Here we search among 9 crystals that contain sulfur for one with a density of 6.5 g/cm³, within 0.1 g/cm³. Each candidate is calculated in turn with PBEsol in GPAW.

For every candidate we already know the mean atomic mass, given in the following table.

| candidate | structure | mean atomic mass (u) |
|---|---|---|
| CdSn2Pb3S6 | Cmmm | 97.0 |
| InTlS2 | I4/mcm | 95.8 |
| MgCd3Te2SeS | Pmm2 | 91.0 |
| ScZn2CuS4 | I-42m | 45.9 |
| Cd4Se3S | Pm-3m | 89.8 |
| CdAg2SiS4 | I-42m | 60.6 |
| TlAsS2 | R-3m | 85.9 |
| LuS | rock salt | 103.5 |
| Cd2Sn2SeS3 | Pm | 79.7 |

To choose the next candidate, we rely on a trend seen in earlier results for crystals that contain sulfur: a higher mean atomic mass mostly comes with a higher density.

1. Starting with MgCd3Te2SeS, we get 5.1 g/cm³.
2. The result is below the target, so we pick a crystal with a higher mean atomic mass. CdSn2Pb3S6, at 97.0 u, gives 6.7 g/cm³.
3. Going by a linear estimate through the last two results, the target lies at a mean atomic mass near 96.2 u. Among the remaining crystals, InTlS2 is closest with 95.8 u, and it gives 6.5 g/cm³.

With this result inside the tolerance, the search has found its crystal after three runs.